Finding a target Young's modulus among crystals of space group Imm2

The task is to find, among 9 crystals of space group Imm2, a crystal with a Young's modulus of 39.02 GPa, give or take 8.00 GPa. Calculations with SevenNet-l3i5, carried out in SevenNet, are made for one candidate after another. Before the search begins, it helps to recall the volume per atom of each candidate, which earlier calculations have already provided. These values are given in the following table.

| candidate | volume per atom (Å³) |
|---|---|
| AlGa2P3 | 20.81 |
| AlGa2As3 | 23.81 |
| TiTaVC3 | 10.22 |
| AlB2Sb3 | 21.93 |
| AlGa2N3 | 11.36 |
| ZnCdHgTe3 | 34.18 |
| Si2Ge2PbC | 20.52 |
| Zn3TeSe2 | 25.50 |
| Ag2Au6Sn | 18.77 |

For crystals of space group Imm2, earlier results suggest that the volume per atom and the Young's modulus tend to move in opposite directions: a larger volume per atom mostly comes with a lower Young's modulus. This guides the choice of candidates.

The first candidate is AlGa2As3, and its Young's modulus comes out as 75.79 GPa.

Being above the target, the result points toward a larger volume per atom, so we calculate Zn3TeSe2 (25.50 Å³) and find 52.49 GPa.

That result is too high, so a crystal with a larger volume per atom comes next: ZnCdHgTe3, whose volume per atom is 34.18 Å³. It gives 37.46 GPa.

With that, the search is over, since this crystal matches the target within the tolerance after three runs.